The task here is to find the share of P replaced by As at which the transverse speed of sound of MgP4 (P2_1/c) comes to 3.5 km/s, within 0.1 km/s. We answer it by calculation with PBEsol in VASP. Only a discrete set of settings can be examined here, namely 12.5, 50, 75 and 100 %.

The search starts at 75 %, where the calculation gives 2.6 km/s. That lies below the target, but from one point we cannot yet tell the direction. A second run at 50 % gives 2.9 km/s. The last step went the right way but not far enough, so the next run is made further on, at 12.5 %. It gives 3.5 km/s. This lies within the tolerance of the target, so the search ends after three runs.

The following table summarizes the runs just described, listed in the order in which they were made.

| share replaced (%) | transverse speed of sound (km/s) |
|---|---|
| 75 | 2.6 |
| 50 | 2.9 |
| 12.5 | 3.5 |